**Screening crystals of space group I4_1/amd for a target band gap**

Target: a band gap of 3.0 eV, within 0.2 eV, among 10 crystals of space group I4_1/amd. Each candidate is calculated in turn with r2SCAN in the unnamed code.

The table lists the formation energy of the candidates, taken from earlier calculations.

| candidate | formation energy (eV/atom) |
|---|---|
| ZnAu2O4 | -0.5175 |
| SiGeO4 | -2.0574 |
| BaAg2O2 | -1.2798 |
| SrAg2O2 | -1.2836 |
| BiVO4 | -2.1155 |
| ScPO4 | -3.1708 |
| HfSiS4 | -1.1789 |
| ThSiO4 | -3.6298 |
| CaAg2O2 | -1.2666 |
| Sc2N | -1.4177 |

In crystals of space group I4_1/amd, earlier results link a higher formation energy mostly to a smaller band gap. This trend guides which candidate comes next.

First, CaAg2O2 is calculated: 1.7 eV.

Since the value falls short of the target, SiGeO4 follows, with a lower formation energy (-2.0574 eV/atom) and a result of 3.1 eV.

The result is within tolerance, and the search ends with this crystal after two runs.